Target: a Debye temperature of 313.31 K, give or take 10.00 K. Candidates: 9 crystals of three elements. Method: PET-MAD-S 1.6 in UPET, one crystal per run. The table lists the volume per atom of every candidate, taken from earlier calculations.

| candidate | structure | volume per atom (Å³) |
|---|---|---|
| YMgAg | P-62m | 23.25 |
| RbTe2Se6 | R-3m | 34.89 |
| NbCu3S4 | P-43m | 20.78 |
| Ta3W3C5 | Cm | 11.30 |
| In2AsN | P-4m2 | 21.29 |
| TiAlRu2 | Heusler | 13.87 |
| Zr2TiZn | P4/mmm | 19.57 |
| ZrSi4C5 | I-4 | 11.37 |
| ScAlP2 | P3m1 | 23.39 |

The choice is guided by earlier results for crystals of three elements, in which a larger volume per atom mostly meant a lower Debye temperature. The first run, for RbTe2Se6, gives 103.91 K. Since that is too low, we pick a crystal with a smaller volume per atom, namely ScAlP2 at 23.39 Å³. It gives 315.34 K. That settles it. This crystal is the one looked for.